To find a crystal with a density of 6.80 g/cm³, within 0.10 g/cm³, candidates from a set of 10 crystals that contain iron are calculated one by one. The calculations use PBE in the unnamed plane-wave code.

The following table shows the mean atomic mass of all candidates, known in advance.

```
candidate,mean atomic mass (u)
Fe2CoNi (Cm),57.33
SrHfFe2O6 (P4/mmm),47.38
Fe2CoNi2 (Cm),57.60
Fe5Ni (R-3m),56.32
Fe2CoPt (Immm),91.43
FeMo (P4/mmm),75.90
Fe3Co5 (Pmm2),57.78
Mn2FeCo3Ni6 (Pmm2),57.89
CdFe3O4 (Fmmm),42.99
FeCo (C2/m),57.39
```

For crystals that contain iron, the mean atomic mass and the density have mostly risen together in earlier results. Those with a higher mean atomic mass tend to have a higher density, and this guides the choice. For the first candidate, CdFe3O4, the calculation gives 5.72 g/cm³. Too low, so the next choice is Fe5Ni, whose mean atomic mass is higher (56.32 u). The result is 6.77 g/cm³. It matches the target of 6.80 g/cm³, so the search ends here.